## Minimum direct gap of GeC (wurtzite) as a function of pressure

The aim is to find the pressure at which GeC (wurtzite) has a minimum direct gap of 3.058 eV within 0.010 eV, using PBEsol calculations in SIESTA 5.4.2. Runs are available only at 0, 1.5, 3 and 4.5 GPa.

The search starts at 0 GPa, where the value is 2.912 eV. The first result, obtained at the outermost setting, is under the target. All remaining settings therefore lie in one direction, and the next run, with 1.5 GPa, gives 2.972 eV. A linear estimate from the last two runs puts the target near 3.6 GPa. The closest setting available is 3 GPa, and it yields 3.030 eV. The last step went the right way but not far enough, so the next run is at 4.5 GPa. It gives 3.087 eV. Between the adjacent settings 3 GPa and 4.5 GPa the result crosses 3.058 eV, yet neither run is within the tolerance. Of the two, 3 GPa is closer, giving 3.030 eV. A linear estimate puts the crossing at about 3.7 GPa.